The task is to find which of 9 crystals of space group Pmn2_1 has a density of states near the Fermi level of 0.345 states/eV per atom, within 0.010 states/eV per atom. The density of states near the Fermi level is calculated for one candidate at a time with LDA in VASP 6.6.1. The crystal structures had been relaxed beforehand with PBEsol.

Known values of the mean atomic mass are available for all candidates and are given in the following table.

```
candidate,mean atomic mass (u)
SnGeSiC,58
MnCrSi2,41
NbMnSi2,51
HfMnSi2,72
TiMnSi2,40
AuRuGe2,111
CoAuSi2,78
NiPdGe2,78
ZrMnSi2,51
```

For crystals of space group Pmn2_1, earlier results indicate that the density of states near the Fermi level is mostly lower where the mean atomic mass is higher. This trend is used to select the next candidate.

MnCrSi2 is calculated first. Its density of states near the Fermi level is 0.843 states/eV per atom. As the result lies above the target, AuRuGe2 is chosen next for its higher mean atomic mass of 111 u. It yields 0.339 states/eV per atom. This meets the target within the tolerance, and the crystal sought is thus identified.